### Screening films that contain antimony for a set band gap

The task: find, among 11 films that contain antimony, a crystal whose band gap comes within 0.06 eV of 0.41 eV. VASP 6.6.1 computes one candidate after the other with PBE.

The following table collects the mean nearest-neighbour distance of each candidate, as known from earlier calculations.

```
candidate           crystal structure                    film  mean nearest-neighbour distance (Å)
MnSb(10-10)                 NiAs type                   3.5 Å                               2.6846
Al4GaSbAs4(11-20)                 R3m                   4.1 Å                               2.4457
SrTiNi2Sb2(11-20)                 R3m                   4.3 Å                               2.4561
La4BiSb(100)                     I4mm                   7.0 Å                               3.3201
GaIn4Sb3As2(11-20)                R3m                   4.5 Å                               2.6631
Ga3SbAsP(010)                      Cm                   4.1 Å                               2.4019
AlSb(110)                 zinc blende                  15.4 Å                               2.6863
MnBiSb3(110)                        –  8 Å, Bi at the surface                               2.7376
La2Sb(100)                     I4/mmm                   7.0 Å                               3.3063
GaInSbAs(010)                    Pmm2                   6.6 Å                               2.6553
Ga2SbAs(010)                   Pmc2_1                  14.6 Å                               2.5455
```

The search draws on a trend in earlier results for films that contain antimony. Those with a larger mean nearest-neighbour distance mostly show a smaller band gap.

First up is Ga3SbAsP(010), yielding 1.40 eV. Since the value lies above the target, we choose MnBiSb3(110) for its larger mean nearest-neighbour distance, 2.7376 Å. Its result is 0.00 eV. A linear estimate places the target at a mean nearest-neighbour distance of about 2.6393 Å. The candidate nearest to that is GaInSbAs(010), at 2.6553 Å, and it gives 0.00 eV. The result falls short. The next candidate, SrTiNi2Sb2(11-20), has a smaller mean nearest-neighbour distance of 2.4561 Å and yields 0.39 eV. That matches the target of 0.41 eV, and the search ends after four runs.